# Finding the strain along [0001] under uniaxial stress that gives Na2TaNbO6 (R3) a chosen volume per atom

Here the task is to find the strain along [0001] under uniaxial stress that brings the volume per atom of Na2TaNbO6 (R3) to 12.30 Å³, with a tolerance of 0.01 Å³. The runs are done with PBE in VASP 6.6.1. Keep in mind that the only settings I am able to compute are -0.5, 0, +0.5 and +1 %.

Starting at 0 %, I find 12.27 Å³. The current result is too low. I use the fact that stretching a crystal usually gives it more volume, so +1 % is the natural next step. It gives 12.33 Å³. A linear estimate based on the last two runs points to about +0.50 %. At +0.5 %, the nearest available setting, the result is 12.30 Å³. This is near enough to 12.30 Å³, and the search is finished.